## Picking, from crystals that contain selenium, a crystal with a chosen effective hole mass

Among 9 crystals that contain selenium, we search for one with an effective hole mass of 0.494 mₑ within 0.020 mₑ, calculating each candidate separately with LDA in SIESTA. Before these calculations, all structures were relaxed with a different method, PBE+D3(BJ).

Here are the candidates together with their band gap, taken from earlier calculations.

```
candidate	structure	band gap (eV)
ZrHfSeS5	Pm	0.55
Mo4SeS7	P3m1	0.59
ZrHfSeS3	Cm	0.47
ZrSn3Se6S2	P3m1	0.36
Ga5InTe5Se	Cm	0.47
Mo4Te3Se2S3	Pm	0.56
In2SeS	P-6m2	0.36
ZrSn2Se5S	P3m1	0.30
WMo3Se8	Pmm2	0.75
```

Here we rely on earlier results for crystals that contain selenium, in which a larger band gap mostly goes together with a larger effective hole mass.

Starting with ZrHfSeS3, the calculation gives an effective hole mass of 0.537 mₑ.

To bring the value down, ZrSn3Se6S2 is calculated (band gap 0.36 eV, smaller): 0.499 mₑ.

Since this crystal meets the target, the search is complete after two runs.